At which biaxial strain in the (100) plane does the strain normal to the plane of Sr2Ca2As2O (Cmm2) reach −0.6 %, within 0.1 %? Calculations with r2SCAN in VASP can answer this. Runs were possible at a fixed set of settings only. These were -2, -1, +1 and +2 %.

A first calculation at −2 % gives 1.2 %. The search tries −1 % next and gets 0.6 %. The reason for this choice is simple. The value was too high, and a crystal that is stretched in a plane usually gets thinner across it. A linear estimate from the last two results points to about +1.0 %. We run the closest setting, +1 %, and get −0.6 %. The value is within the tolerance. No further runs are needed.